This entry tracks a search over biaxial strain in the (0001) plane for AlBiO3 (R3m). The target is a volume per atom of 11.67 Å³ within 0.05 Å³, and each run uses r2SCAN in VASP 6.6.1. Available settings for the runs: -2.4, -1.2, 0, +1.2 and +2.4 %, and no others.

Run 1, at 0 %, comes out at 11.18 Å³. Result too low at this point. It is known that stretching a crystal usually gives it more volume. Following that, +2.4 % was tried and gave 11.66 Å³. This meets the tolerance. Search finished.